At what pressure does the lattice parameter c of AlGa3Sb2N2 (Cm) come to 8.67 Å, within 0.03 Å? The runs below, done with PBEsol in SIESTA, answer this. Keep in mind that we can run it at 0, 1.5, 3 and 4.5 GPa, and at no other setting.

At 0 GPa, the first calculation gave 9.07 Å.

Up to now the value is too high. It is known that pressure usually shortens the lattice parameters. Following that, the search moves on to 1.5 GPa, where the result is 8.83 Å.

A straight line through the last two runs reaches the target at about 2.5 GPa. The nearest setting available is 3 GPa, which gave 8.65 Å.

This result is close enough to 8.67 Å, so no further runs are needed. The search took three runs in total.